The search covers 8 crystals that contain iodine, of which one with a bulk modulus of 20.3 GPa, to within 1.0 GPa, is required. Each candidate is calculated individually with r2SCAN+D3(BJ) in VASP. The candidates, together with their volumes per atom from earlier calculations, are listed below.

```
candidate,structure,volume per atom (Å³)
HgI,I4/mmm,35.889
Mg3ICl5,P31m,24.750
SnI4,P-43m,46.633
Be2AsI,P3m1,21.782
La2GeI2,R-3m,37.556
CuI,wurtzite,26.667
PI3,P6_3,40.342
Mg3I5Cl,P31m,32.765
```

Among crystals that contain iodine, a larger volume per atom has in earlier results mostly gone together with a lower bulk modulus. The search draws on this tendency.

CuI is calculated first and gives 47.6 GPa. Since the value exceeds the target, the next candidate should have a larger volume per atom. The choice falls on PI3 (40.342 Å³), which gives 8.1 GPa. A straight line through the preceding two results meets the target at a volume per atom of approximately 36.118 Å³. The candidate closest to this is HgI, with 35.889 Å³, and it yields 19.8 GPa. This crystal is therefore the one sought, and the search ends.